The minimum direct gap of films that contain arsenic and the choice of a candidate

Which of 11 films that contain arsenic has a minimum direct gap of 0.90 eV, within 0.05 eV? The minimum direct gap is calculated with r2SCAN in VASP 6.6.1, one candidate at a time. Values of mean nearest-neighbour distance from prior calculations are available for all candidates:

```
candidate,crystal structure,film,mean nearest-neighbour distance (Å)
Ga5As4P(100),Imm2,6.0 Å,2.40
PtSbAs(001),P2_13,12.4 Å,2.52
In3AsPN(010),Cm,8.1 Å,2.28
Al3GaIn2As3P3(010),Cm,12.1 Å,2.40
Sr3As4(010),Fdd2,13.3 Å,2.77
AlGa4As4P(100),Imm2,6.0 Å,2.40
GaIn4As5(100),I-4,19.0 Å,2.58
Ga2InAsP2(010),Cm,6.0 Å,2.39
LuZnCuAs2(11-20),P3m1,6.0 Å,2.49
AlGa4As5(11-20),R3m,4.0 Å,2.39
GaInAs2(11-20),R3m,6.2 Å,2.49
```

Among films that contain arsenic, a larger mean nearest-neighbour distance has in earlier results mostly gone with a smaller minimum direct gap. The search makes use of this.

The first candidate is AlGa4As5(11-20), whose minimum direct gap comes out as 2.16 eV.

As the value is above the target, Sr3As4(010) is tried next, having a larger mean nearest-neighbour distance (2.77 Å). It yields 0.93 eV.

This matches the target of 0.90 eV within the tolerance, so the search is complete.